Target: an effective hole mass of 0.570 mₑ, within 0.080 mₑ. Candidates: 13 crystals of space group P-3m1. Each is calculated with PBEsol in VASP, one at a time. The following table gives the band gap of every candidate. The values come from earlier calculations.

| candidate | band gap (eV) |
|---|---|
| BaCa2S3 | 1.8 |
| LaIn2AsO6 | 1.2 |
| CaMg2SbAs | 0.9 |
| K3NaTe2O8 | 2.5 |
| Zr2HfO6 | 3.4 |
| LaAl2BiO6 | 2.1 |
| LiSbS2 | 0.9 |
| GaCu2BiO4 | 0.6 |
| GaInN2 | 0.4 |
| SrAg2Te2 | 0.8 |
| ScAgSe2 | 0.4 |
| Ca2MgO3 | 3.9 |
| Mg6Te5Se | 0.4 |

The choice is guided by earlier results for crystals of space group P-3m1. In these, the effective hole mass is mostly larger where the band gap is larger.

A first calculation on LaAl2BiO6 gives 1.924 mₑ.

To bring the value down, a crystal with a smaller band gap is chosen. This is GaInN2 (0.4 eV), which gives 0.613 mₑ.

This crystal matches the target. No further candidates are needed.